Which of the 12 crystals that contain nickel has a degree of spin polarisation near the Fermi level of 73.2 %, give or take 2.0 %? I checked one candidate at a time with BLYP calculations in SIESTA 5.4.2. For the geometries, I used structures relaxed with PBE. For guidance I had the mean atomic mass of all candidates already, as in this table.

```
candidate   structure  mean atomic mass (u)
Fe4Ni            R-3m                 56.41
Ni2Pd            Immm                 74.60
FeNi3      Cu3Au type                 57.98
Fe2CoNi        P4/mmm                 57.33
Co5NiPd            Cm                 65.68
Ni3Cu          I4/mmm                 59.91
Ni3Cu            Cmmm                 59.91
CoNiPd2        P4/mmm                 82.62
Ni3Cu            R-3m                 59.91
Co2NiAg        I4/mmm                 71.11
In2CoNi        P4/mmm                 86.82
TiAl2Ni        I4/mmm                 40.13
```

The guide here was a trend from earlier results for crystals that contain nickel, in which a higher mean atomic mass mostly comes with a higher degree of spin polarisation near the Fermi level.

Starting with Ni2Pd, I got a degree of spin polarisation near the Fermi level of 83.2 %.

To bring the value down, I chose Co2NiAg, with a lower mean atomic mass of 71.11 u, and it gave 77.3 %.

A straight line through the last two results puts the target at a mean atomic mass of about 68.68 u. Of the candidates left, Co5NiPd comes nearest (65.68 u), and it gave 74.2 %.

That puts it within the tolerance, so I stopped the search with this crystal.